Screening crystals that contain oxygen for a target band gap

This search looks for a crystal with a band gap of 1.1 eV, within 0.1 eV, among 10 crystals that contain oxygen. Each candidate in turn gets a PBE+D3(BJ) calculation in SIESTA 5.4.2. Earlier calculations provide the following values of the mean nearest-neighbour distance for the candidates.

```
candidate,structure,mean nearest-neighbour distance (Å)
KAgO,I4/mmm,2.277
Mg3CdO4,Pm-3m,2.210
MgGeO2,P2_1/m,1.969
MgZnO2,Ima2,1.962
RbNaCl2O8,R3m,1.737
CdCO3,R-3c,1.509
SiP2O7,P2_1/c,1.564
SiO2,fluorite,1.985
Mg2SiH2O5,Imm2,1.478
Al2GaInO6,R3,1.934
```

The choice follows a trend in earlier results for crystals that contain oxygen: where the mean nearest-neighbour distance is larger, the band gap is mostly smaller.

First, we calculate Mg2SiH2O5 and obtain 4.3 eV.

This is too high, so the next candidate has a larger mean nearest-neighbour distance: Mg3CdO4, at 2.210 Å. It gives 1.1 eV.

The search therefore ends with this crystal as the one sought.